Target: an effective electron mass of 0.82 mₑ, within 0.02 mₑ. Candidates: 11 crystals of space group P4/mmm. I calculate them one by one with PBE+D3(BJ), in VASP. Earlier calculations give the minimum direct gap of each candidate:

| candidate | minimum direct gap (eV) |
|---|---|
| Cs2CaH2Cl2 | 3.85 |
| Rb4SrSe2F2 | 1.21 |
| NaLiH2 | 4.01 |
| K4SrSe2F2 | 1.31 |
| Na2CaH2Cl2 | 2.64 |
| Na4SrSe2F2 | 1.51 |
| Na3HI2 | 3.88 |
| Rb3HI2 | 3.32 |
| K2CaH2Cl2 | 3.50 |
| CsPbBr2Cl | 1.53 |
| Rb2CaH2Cl2 | 3.69 |

Previous results for crystals of space group P4/mmm link minimum direct gap and effective electron mass. Those with a larger minimum direct gap mostly have a larger effective electron mass, and I choose on that basis. First candidate: Na2CaH2Cl2. Result: 0.62 mₑ. That is below the target. Next is K2CaH2Cl2, with a larger minimum direct gap of 3.50 eV. Result: 0.83 mₑ. That matches 0.82 mₑ, so the search ends here.